This section determines which biaxial strain in the (110) plane brings the minimum direct gap of InBN2 (P-4m2) to 1.957 eV within 0.010 eV, using HSE06@PBE in GPAW 26.7.0. The structures were taken from an earlier relaxation with PBEsol. Calculations are available only at -1, -0.5, 0, +0.5 and +1 %.

The search starts at +0.5 %, where the result is 1.928 eV. A value below the target after one run leaves the direction open, so the next run is placed at -0.5 %. The result is 2.021 eV. A straight line through the previous two results crosses the target at about +0.19 %. Taking the nearest available setting, 0 %, yields 2.001 eV. No available setting meets the tolerance. The results for 0 % and +0.5 %, which are neighbours, bracket the target of 1.957 eV without reaching it. Of the two, +0.5 % comes closest at 1.928 eV. Linear interpolation places the target at about +0.30 %.

All runs described in this section are collected in the following table, in the order in which they were performed.

| strain (%) | minimum direct gap (eV) |
|---|---|
| 0.5 | 1.928 |
| -0.5 | 2.021 |
| 0 | 2.001 |